**Which of the crystals that contain indium has the wanted Young's modulus**

Which of 12 crystals that contain indium has a Young's modulus of 82.0 GPa, within 6.0 GPa? The Young's modulus is calculated for one candidate at a time, with MACE-MPA-0+D3(BJ) in MACE.

Earlier calculations report the mean nearest-neighbour distance for all candidates. The values are collected in the following table.

| candidate | structure | mean nearest-neighbour distance (Å) |
|---|---|---|
| Li4Ga3InSe8 | R3m | 2.4089 |
| Zn2AlGaIn2O8 | C2/m | 1.9992 |
| GaInO3 | R-3 | 1.9944 |
| GaIn3P4 | Amm2 | 2.4688 |
| In4I3Cl | P3m1 | 3.0677 |
| In2SeS | P-3m1 | 2.5965 |
| Lu2AlGaIn2N6 | Pm | 2.1861 |
| AlGaIn3P5 | Pm | 2.4321 |
| Lu2InSbO6 | R3 | 2.1717 |
| Al3Ga2InAs2P4 | P1 | 2.3891 |
| In2CuAgS4 | P-4m2 | 2.4214 |
| In8Se5S3 | Cm | 2.5839 |

We choose candidates using a trend in earlier results for crystals that contain indium. In these, the Young's modulus is mostly lower when the mean nearest-neighbour distance is larger.

The first candidate is Lu2InSbO6. Its Young's modulus comes out at 96.7 GPa. The value exceeds the target. Lu2AlGaIn2N6, whose mean nearest-neighbour distance is larger at 2.1861 Å, is calculated next. It gives 276.9 GPa. This goes against the rule of thumb. Lu2AlGaIn2N6 moved the result away from the target, so other factors besides the mean nearest-neighbour distance matter. The search continues. Since the value is too high, we move to a larger mean nearest-neighbour distance. The candidate is In4I3Cl (3.0677 Å), which gives 10.8 GPa. This is under the target. Next is In2SeS, with a smaller mean nearest-neighbour distance of 2.5965 Å. The result is 42.5 GPa. The value falls short of the target. GaIn3P4, whose mean nearest-neighbour distance is smaller at 2.4688 Å, is calculated next. It gives 83.5 GPa. The result is close enough to the target of 82.0 GPa. This crystal is the answer, found after five runs.